## Selection of a crystal by degree of spin polarisation near the Fermi level from crystals of space group F-43m

The target was a degree of spin polarisation near the Fermi level of 63 %, within 3 %, among 10 crystals of space group F-43m. Calculations used PBEsol in GPAW 26.7.0, one candidate at a time. All structures were taken from prior relaxations with PBE.

Known values of the mean atomic mass for the candidates were as follows.

| candidate | mean atomic mass (u) |
|---|---|
| BaSrFeBiSe6 | 96 |
| BaSrCrBiSe6 | 96 |
| Mn2CoSi | 49 |
| Mn2CoSn | 72 |
| MnGaNiPt | 95 |
| AlFeNiPt | 84 |
| SrCaTiFeO6 | 33 |
| MnGaPtRu | 105 |
| GaFeNiPt | 95 |
| AlFeNiRu | 61 |

Earlier data on crystals of space group F-43m linked a higher mean atomic mass with a lower degree of spin polarisation near the Fermi level in most cases. This relation, limited to crystals of space group F-43m, directed the search.

The first candidate was Mn2CoSi, with a calculated degree of spin polarisation near the Fermi level of 99 %. The result lay above the target. The next candidate, AlFeNiPt, had a higher mean atomic mass (84 u) and gave 57 %. A linear estimate from the last two results placed the target near a mean atomic mass of 79 u. The closest candidate left was Mn2CoSn, at 72 u, which gave 55 %. Mn2CoSn did not follow the rule of thumb: its result moved away from the target. Factors besides the mean atomic mass played a part, and further candidates were calculated. Since the value fell short of the target, AlFeNiRu was chosen for its lower mean atomic mass of 61 u. Its result was 63 %. This was the crystal sought, and the search for 63 % ended after four runs.